Calculations (PBEsol, the unnamed code) are used to find at which share of Se replaced by S the lattice parameter a of MgSe (NiAs type) equals 3.66 Å, to within 0.01 Å. Calculations can be carried out at 0, 16.7, 66.7, 83.3 and 100 % and at no other settings.

A first run at 16.7 % gives 3.80 Å. The value is above the target. A second run at 0 % is made to find the direction and gives 3.83 Å. The last two runs, joined by a straight line, put the target near 95 %. At 100 %, the nearest available setting, 3.63 Å is obtained. The linear estimate is about 85 %. Nearest setting: 83.3 %. Result: 3.66 Å. This falls within the tolerance, so no further settings were tried.